Matching a required density within crystals of space group I-42d

Goal: pick, from 13 crystals of space group I-42d, a crystal with a density of 2.4 g/cm³ within 0.2 g/cm³. The density comes from PBEsol runs in the unnamed code, one candidate at a time. The following table gives the mean atomic mass of every candidate.

```
candidate,mean atomic mass (u)
Sn3Sb,119.5
ZnSnSb2,106.9
GeSn3,107.2
InCuSe2,84.1
SnPb3,185.1
ZnSnAs2,83.5
CuSiP2,38.4
SiSn3,96.1
ZnSnP2,61.5
SiS2,30.7
Sn3Bi,141.3
ZnSiAs2,60.8
ZnSnN2,53.0
```

For crystals of space group I-42d, earlier results link a higher mean atomic mass to a higher density in most cases, and the search follows this trend.

The first calculation, for SnPb3, returns a density of 10.2 g/cm³.

The result exceeds the target. We move to a lower mean atomic mass and take SiS2 (30.7 u), which yields 2.4 g/cm³.

This crystal fits the target of 2.4 g/cm³, and the search stops here.